For WMoSeS3 (P3m1), we look for the strain along [0001] under uniaxial stress that brings the band gap to 0.52 eV, within 0.01 eV. Each setting is calculated with LDA+SOC, using GPAW. Before these calculations, the structures had been relaxed with PBE+D3(BJ). The available settings are -4.5, -3, -1.5 and 0 %. Runs at other values are not possible.

Starting at -4.5 %, the value comes out as 0.35 eV. Next run: -3 %, which gives 0.44 eV. It was chosen because the first run used a setting at one end of the range and gave too low a value, so all remaining candidates lie on one side. The linear estimate from the last two runs is about -1.7 %. The nearest setting that can be used is -1.5 %. It gives 0.52 eV. With this, the target 0.52 eV is met within the tolerance. The search is complete.